# Biaxial strain in the (0001) plane as a control on the density of LuRu3B2 (P6/mmm)

For LuRu3B2 (P6/mmm), the question is which biaxial strain in the (0001) plane yields a density of 10.542 g/cm³ within 0.040 g/cm³. Calculations with r2SCAN, carried out in VASP, provide the answer. It should be kept in mind that the calculations were restricted to -3, -1.5, 0, +1.5 and +3 %.

The first run, at 0 %, gives 10.735 g/cm³. The current value is too high, and the physics offers a clear guide here: stretching a crystal usually lowers its density. Following this, the search turns to +3 %, where the value is 10.311 g/cm³. A linear estimate from the last two results places the target near +1.4 %. We therefore run at +1.5 %, the closest available setting, and obtain 10.522 g/cm³. That result is close enough to the target, so no further runs are needed. In total the search took three runs.